## Which of the crystals of space group P4/mmm that contain antimony has the wanted Young's modulus?

The task is to find, among 11 crystals of space group P4/mmm that contain antimony, a crystal whose Young's modulus is 65 GPa, to within 3 GPa. Each candidate is calculated in turn with PET-MAD-S 1.6 in UPET.

We begin with what is already known. Earlier calculations provide the formation energy for every candidate, and these values are collected here.

```
candidate   formation energy (eV/atom)
Zn4Sb2S                         0.0644
Al2SbAs                        -0.0454
Pt5PbSb                        -0.1158
Cs2AuSbBr6                     -1.2297
Cs2AuSbI6                      -1.0132
Cs2AuSbCl6                     -1.3747
In2SbP                          0.0200
Sc2AlGaSb4                     -0.4633
Rb2AgSbI6                      -1.0229
InPt6Sb                        -0.3298
Cd2SbI                         -0.2237
```

For crystals of space group P4/mmm that contain antimony, a higher formation energy has mostly gone together with a higher Young's modulus in earlier results. We use this to decide which candidate to try.

The search starts with Cs2AuSbCl6, which gives 26 GPa.

As the value falls short of the target, a crystal with a higher formation energy is chosen next. This is Cs2AuSbI6, at -1.0132 eV/atom, and the result is 25 GPa.

The rule of thumb does not hold for Cs2AuSbI6, whose result lies further from the target. Clearly more than the formation energy counts here, and we continue. As the value falls short of the target, a crystal with a higher formation energy is chosen next. This is Sc2AlGaSb4, at -0.4633 eV/atom, and the result is 65 GPa.

So the answer is Sc2AlGaSb4, with a value of 65 GPa. The search needed three runs.